Task: which of 11 crystals of space group I-42m has a formation energy of −0.9260 eV/atom, within 0.0300 eV/atom? We calculate the formation energy with r2SCAN in the unnamed code, one candidate at a time. Earlier calculations provide one more number per candidate, the mean nearest-neighbour distance. See the table.

```
candidate   mean nearest-neighbour distance (Å)
ZnAu2SnS4                                2.4049
CdAg2SnTe4                               2.7924
CdCu2GeTe4                               2.6137
FeCu2SnSe4                               2.4383
SrZrAl2O6                                1.9785
ZnCu2PbSe4                               2.4563
Al4SbAsP2                                2.4412
Al2CuAgS4                                2.3119
Ga4GeSb2Te                               2.5366
CdCu2SnS4                                2.3561
AlAgHg2S4                                2.3768
```

This rule holds for crystals of space group I-42m in earlier results: if the mean nearest-neighbour distance is larger, the formation energy is mostly higher too. It guides the search. First we calculate CdCu2GeTe4. Its formation energy is −0.2284 eV/atom. The value is above the target. So the next crystal should have a smaller mean nearest-neighbour distance. Al4SbAsP2 has 2.4412 Å, and it gives −0.5540 eV/atom. A linear estimate from the last two results gives a mean nearest-neighbour distance of about 2.2441 Å. Among the crystals left, Al2CuAgS4 is nearest, at 2.3119 Å. It gives −0.9240 eV/atom. So this crystal is the one we wanted. We stop.